### Finding the share of Si replaced by Sb at which Si2GeN4 (Pm) reaches a target lattice parameter b

This search varies the share of Si replaced by Sb for Si2GeN4 (Pm) until its lattice parameter b comes within 0.0010 Å of 3.0528 Å. Each run uses PBE in Quantum ESPRESSO 7.5. Runs are possible only at 0, 8.33, 12.5 and 25 %.

We start at 8.33 % and get 3.0377 Å.

The value is too low. To learn which way it moves, we run at 25 % as well and obtain 3.0566 Å.

With the target between the values at 8.33 % and 25 %, the next setting is 12.5 %, between the two. It yields 3.0529 Å.

With this result inside the tolerance, the search ends. It takes three runs in all.

By interpolation between the runs, exactly 3.0528 Å would lie near 12.47 %.